Which of 11 cadmium-doped crystals has a substitution energy of 2.8 eV, to within 0.2 eV? To answer this, the substitution energy is calculated for individual candidates in turn, using PBEsol in the unnamed plane-wave code. For each candidate, the change in volume per atom is already known from previous calculations and is listed below.

| candidate | crystal structure | defect | change in volume (%) |
|---|---|---|---|
| Ti2InC | P6_3/mmc | Cd-doped, cell of 32 atoms | -0.06 |
| Nb2GaC | P6_3/mmc | Cd-doped, cell of 32 atoms | 1.16 |
| YGaO3 | Pnma | Cd-doped, cell of 40 atoms | 2.59 |
| CuAgHgGeTe4 | I-4 | Cd-doped, cell of 40 atoms | -0.01 |
| Ba3LaAs2 | Immm | Cd-doped, cell of 30 atoms | 2.15 |
| Al3GaO6 | R3 | Cd-doped, cell of 40 atoms | 2.18 |
| Ag5HgSn2 | Pm | Cd-doped, cell of 32 atoms | -0.85 |
| Al12CuRu | Amm2 | Cd-doped, cell of 56 atoms | 0.79 |
| MgW | Cmmm | Cd-doped, −1% biaxial strain in the (010) plane, cell of 36 atoms | 0.08 |
| Ti2InN | P6_3/mmc | Cd-doped, cell of 32 atoms | 0.08 |
| In2Pt | antifluorite | Cd-doped, cell of 24 atoms | -0.11 |

Earlier results for cadmium-doped crystals show that those with a larger change in volume per atom mostly have a higher substitution energy. This guides the choice of the next candidate.

1. The initial candidate is Cd-doped Ti2InN, which gives 0.2 eV.
2. Since the result falls short of the target, the next candidate should have a larger change in volume per atom. This is Cd-doped Ba3LaAs2 (2.15 %), which gives 2.8 eV.

This crystal matches the target of 2.8 eV within the tolerance. The search ends after two runs.